**The band gap on the k-point mesh of crystals that contain silicon and the search for a set value**

The search covers 9 crystals that contain silicon. Target: a band gap on the k-point mesh of 1.31 eV, within 0.07 eV. Each run is one PBE+U calculation in VASP for one candidate. Zero stands for any gap under 0.1 eV.

The table lists the formation energy for each candidate. These values come from earlier calculations.

| candidate | formation energy (eV/atom) |
|---|---|
| RbVSiO4 (Pna2_1) | -2.749 |
| Ba5EuSi2Ge6 (Cmmm) | -0.529 |
| Eu2Cd2SiP (Pmmn) | -0.429 |
| Eu2Rh5Si4 (Fmmm) | -0.865 |
| VTl2SiO5 (P4/nmm) | -2.155 |
| VCu2SiO5 (P2_1) | -1.967 |
| Co2Ag2Si2O7 (Ama2) | -1.945 |
| MnAg2SiO4 (Pmn2_1) | -1.819 |
| Eu4SiGeS8 (Pmc2_1) | -1.699 |

We use a trend from earlier results. In crystals that contain silicon, the band gap on the k-point mesh is mostly smaller when the formation energy is higher. For RbVSiO4, the first candidate, the band gap on the k-point mesh is 2.51 eV. The result is above the target. Next: a crystal with a higher formation energy, namely Eu4SiGeS8 (-1.699 eV/atom). Result: 1.75 eV. From a straight line through the two most recent points, a formation energy of about -1.091 eV/atom is expected to meet the target. Among those left, Eu2Rh5Si4 (-0.865 eV/atom) is nearest, and its result is 0.00 eV. Result: no match. By the search rule and the data so far, the formation energy should lie between -1.699 eV/atom and -0.865 eV/atom. The remaining candidates all fall outside this range. Closest result: Eu4SiGeS8, with 1.75 eV.